Task: among 11 crystals that contain germanium, find one whose Debye temperature is 838 K, within 20 K. The Debye temperature comes from PBEsol calculations in the unnamed code, done one at a time.

The mean nearest-neighbour distance of each candidate is known from earlier calculations:

| candidate | structure | mean nearest-neighbour distance (Å) |
|---|---|---|
| GePbC2 | P3m1 | 2.07 |
| WMoSiGe | P3m1 | 2.51 |
| TiTaGe2 | P4mm | 2.64 |
| TiMoGe | P3m1 | 2.60 |
| Sc2Ge | P6_3/mmc | 2.80 |
| MoGeO2 | R-3m | 2.10 |
| Mg2GeSnP4 | I-4 | 2.41 |
| Sc2GeS | R-3m | 2.64 |
| GeC | P6_3mc | 1.98 |
| LaIrGe | I4_1md | 2.66 |
| SiGe5N8 | R-3m | 1.91 |

For crystals that contain germanium, earlier results show that the Debye temperature is mostly lower where the mean nearest-neighbour distance is larger. This helps in choosing which candidate to try. For a start, LaIrGe is taken. Its Debye temperature is 180 K. Since the value is too low, SiGe5N8 is chosen next for its smaller mean nearest-neighbour distance, 1.91 Å. It gives 830 K. This is the crystal the search was aiming for.